The search covers 10 crystals of three elements for a maximum zone-centre phonon frequency without LO shift of 357.2 cm⁻¹, within 20.0 cm⁻¹. Each candidate is run separately with PET-OMat-S in UPET.

The volume per atom of every candidate is known from earlier calculations and listed below.

| candidate | structure | volume per atom (Å³) |
|---|---|---|
| Al6AsN5 | P3m1 | 12.5 |
| Ge6SnPb | P3m1 | 27.3 |
| CdSnAs2 | I-42d | 29.6 |
| Ta2VSi6 | C222 | 14.1 |
| HfSiGe | C2/c | 17.1 |
| YScN2 | C2/m | 13.2 |
| Ta4CN | P312 | 13.7 |
| Si3Ge3N8 | R3 | 10.7 |
| TaNbC2 | P4/mmm | 11.3 |
| PdPtSi2 | Pm | 15.2 |

Earlier results for crystals of three elements show that a larger volume per atom mostly goes with a lower maximum zone-centre phonon frequency without LO shift, which guides the choice.

Ta4CN comes first. Its maximum zone-centre phonon frequency without LO shift is 658.2 cm⁻¹.

To come down, the next choice is Ge6SnPb, whose volume per atom of 27.3 Å³ is larger. It gives 268.1 cm⁻¹.

To go up, the next choice is HfSiGe, whose volume per atom of 17.1 Å³ is smaller. It gives 319.6 cm⁻¹.

Since the result falls short of the target, the next candidate is chosen with a smaller volume per atom. This is PdPtSi2, with a volume per atom of 15.2 Å³, and its calculation yields 395.0 cm⁻¹.

Search closed without a match. The results so far and the search rule place the wanted crystal at a volume per atom between 15.2 Å³ and 17.1 Å³, but none of the untried candidates falls in that range. The closest result was that of HfSiGe, at 319.6 cm⁻¹.